You want to know which of 9 crystals that contain tin comes to a volume per atom of 25.8 Å³, give or take 0.6 Å³. I work through them one at a time with PBE in SIESTA.

Here is the known mean atomic mass of every candidate.

| candidate | structure | mean atomic mass (u) |
|---|---|---|
| Si4SnC5 | I-4m2 | 29.1 |
| CdSnP2 | P3m1 | 73.3 |
| CdSnN2 | P3m1 | 64.8 |
| SrAl2SnO6 | P4/mmm | 35.6 |
| InCuAu2Sn | P3m1 | 138.2 |
| GeSn3 | Cc | 107.2 |
| TiSnS4 | Cmmm | 49.1 |
| CuSnF6 | R-3 | 37.0 |
| Hf3GeSnC3 | R3m | 95.4 |

Earlier results for crystals that contain tin show that those with a higher mean atomic mass mostly have a larger volume per atom, and I use that to guide the choice.

SrAl2SnO6 goes first, at 10.8 Å³. The result falls short, so a crystal with a higher mean atomic mass comes next. For GeSn3 (107.2 u) I get 30.7 Å³. The linear estimate from the last two results points to a mean atomic mass of about 89.6 u. Hf3GeSnC3 is nearest among those left, with 95.4 u, and comes out at 18.3 Å³. I have no untried candidate left in the range that matters. The data and the search rule put the mean atomic mass of the wanted crystal between 95.4 u and 107.2 u, yet every remaining crystal lies outside that window. GeSn3 comes closest with 30.7 Å³.